Target: a minimum optical phonon frequency of 172.7 cm⁻¹ ± 1.0 cm⁻¹ for MgZnO2 (P-6m2), by adjusting the strain along [0001] under uniaxial stress. Calculations: PBEsol, VASP. Runs are only possible at the settings -0.8, 0, +0.8 and +1.6 %.

The first run, at 0 %, gives 197.2 cm⁻¹. The result lies above the target. To find the direction, a second run at −0.8 % follows, giving 197.9 cm⁻¹.

This step increased the distance to the target, so we try +1.6 % instead and get 172.4 cm⁻¹. This meets the target of 172.7 cm⁻¹ within tolerance, and the search ends after three runs in total. By interpolation, the setting for exactly 172.7 cm⁻¹ is about +1.581 %.